Target minimum direct gap among crystals that contain carbon

Among 8 crystals that contain carbon, a crystal with a minimum direct gap of 2.00 eV, within 0.08 eV, is sought. Each candidate is calculated in turn with vdW-DF2 using VASP.

Values of mean nearest-neighbour distance for all candidates are available from previous calculations:

```
candidate        mean nearest-neighbour distance (Å)
Si7SnC8 (F-43m)                               1.9320
Si7GeC8 (F-43m)                               1.9205
SeCO (R3m)                                    1.3632
Se2C (Pa-3)                                   1.7255
TiSiC2 (P-4m2)                                1.9757
Si7PbC8 (F-43m)                               1.9383
CO2 (Pa-3)                                    1.1761
SiC2N4 (Pn-3m)                                1.2766
```

The choice of candidates follows a trend seen in earlier results for crystals that contain carbon, where a larger mean nearest-neighbour distance mostly goes with a smaller minimum direct gap.

The search starts with SiC2N4, which gives 3.68 eV. The result is too high. The next candidate, Se2C, has a larger mean nearest-neighbour distance (1.7255 Å) and gives 2.41 eV. From a straight line through the last two results, the target corresponds to a mean nearest-neighbour distance of about 1.8704 Å. The nearest candidate left is Si7GeC8, with 1.9205 Å. It gives 2.00 eV. This crystal therefore meets the criterion, and the search stops after three runs.